For SiC (zinc blende), the pressure that gives a lattice parameter a of 4.3659 Å, within 0.0020 Å, is sought with PBE calculations in VASP 6.6.1. Runs can be made at 0, 2, 4 and 6 GPa and at no other settings.

The first run, at 0 GPa, gives 4.3794 Å.

So far the result is too high, and pressure usually shortens the lattice parameters. The search therefore moves to 2 GPa: 4.3659 Å. The result lies within tolerance, and the search is complete after two runs.